Looking through crystals that contain cadmium for a target elastic constant C44

The goal here is to find, among 12 crystals that contain cadmium, a crystal with an elastic constant C44 of 12.0 GPa, within 1.0 GPa. Each candidate is calculated separately with rev-vdW-DF2 in CP2K. The volume per atom of each candidate is known from earlier calculations and is listed below.

```
candidate         structure  volume per atom (Å³)
CdCl2                  R-3m                25.448
Cd2TeSe              P4/mmm                26.134
CdHgS2                 P3m1                26.272
RbCdBr3    cubic perovskite                33.675
CdTe            zinc blende                36.197
Cd2TeS               P4/mmm                24.896
ScCd              CsCl type                21.808
Zn3CdS4               P-43m                21.413
CdO               rock salt                13.492
YCd3                  Fm-3m                22.876
Cd2SeS                P-4m2                27.745
Cd5Te4Se             I4/mmm                27.786
```

Among crystals that contain cadmium, earlier results suggest that the elastic constant C44 is mostly lower when the volume per atom is larger. The search makes use of this trend.

A first calculation for CdO gives 45.0 GPa.

The value lies above the target. We therefore choose a crystal with a larger volume per atom, namely CdHgS2 (26.272 Å³), which gives 11.4 GPa.

The search ends here, as this crystal matches what we were looking for.